**Matching a target density within crystals of space group C2/m**

The search looks among 12 crystals of space group C2/m for one with a density of 10.9 g/cm³, to within 0.4 g/cm³. Candidates are calculated one after the other with PBEsol in SIESTA 5.4.2.

The table below gives the mean atomic mass of every candidate, which is known in advance.

| candidate | mean atomic mass (u) |
|---|---|
| AuPd2Pt12 | 183.4 |
| SnPb4S5 | 110.8 |
| Al5In2 | 52.1 |
| Al5Tl2 | 77.7 |
| WAs2 | 111.2 |
| Sc3InN4 | 38.2 |
| Tl2BiSbS4 | 108.5 |
| ZrPt2SnS8 | 71.4 |
| Nb2W2Mo | 129.9 |
| Al5Ga2 | 39.2 |
| Ta2Nb2VN5 | 66.9 |
| Li4AlIn2As | 44.9 |

Earlier results for crystals of space group C2/m show that those with a higher mean atomic mass mostly have a higher density. This guides the choice of the next candidate. Starting with Nb2W2Mo, the density comes out at 13.2 g/cm³. Too high, so Tl2BiSbS4 is tried next, with a lower mean atomic mass of 108.5 u. Its result is 6.9 g/cm³. On a straight line through the two latest results, the target corresponds to a mean atomic mass near 122.1 u. Next is WAs2, the closest of those left at 111.2 u. It gives 10.8 g/cm³. That matches the target of 10.9 g/cm³, and the search stops with this crystal.